## Volume per atom of Co4Si3Ge (R3) and the pressure required for a given value

Which pressure gives Co4Si3Ge (R3) a volume per atom of 11.17 Å³, to a tolerance of 0.02 Å³? Runs with GFN1-xTB in tblite settle the question. The available runs are limited to the settings 0, 2.5, 5 and 7.5 GPa.

The initial run is made at 0 GPa and gives 11.59 Å³. The value so far is too high. Since pressure lowers the volume per atom, the next setting is 5 GPa, which gives 11.31 Å³. From the last two runs, a linear estimate puts the target at about 7.5 GPa. At 7.5 GPa, the nearest setting to this, the result is 11.18 Å³. The result meets the target within the tolerance, and the search stops here, after three runs.